The question is this. At what share of Hf replaced by Zr does the band gap of HfO2 (Pca2_1) reach 4.057 eV, within 0.060 eV? We answer it with AM05 calculations in SIESTA. The geometries come from an earlier relaxation with PBE. Bear in mind that the runs are limited to 0, 25, 50, 75 and 100 %.

Run one, at 75 %, returns 3.721 eV. The value is below the target. To find out which way to move, we add a run at 50 %. This gives 3.753 eV. The value moved towards the target but did not reach it. So we carry on to 25 %. It gives 3.930 eV. On a straight line through the last two results, the target lies at about 7 %. At 0 %, the nearest available setting, we get 4.215 eV. No setting meets the target. The settings 0 % and 25 % are neighbours, and 4.057 eV falls between their results. Both miss the tolerance. The nearer is 25 %, with 3.930 eV. Linear interpolation puts the target at roughly 14 %.